# Search over biaxial strain in the (0001) plane for a set density of AlGaO3 (R-3)

Question: at which biaxial strain in the (0001) plane does the density of AlGaO3 (R-3) reach 5.150 g/cm³, within 0.010 g/cm³? Calculations with PBEsol+D3 in SIESTA are used to find out. The available settings are -1.6, -0.8, 0, +0.8 and +1.6 %, and no others can be run.

At 0 % the result is 5.264 g/cm³.
So far the value is too high. Known from physics: stretching a crystal usually lowers its density. Next run uses +1.6 % and gives 5.151 g/cm³.
Close enough to 5.150 g/cm³. Stopped after two runs.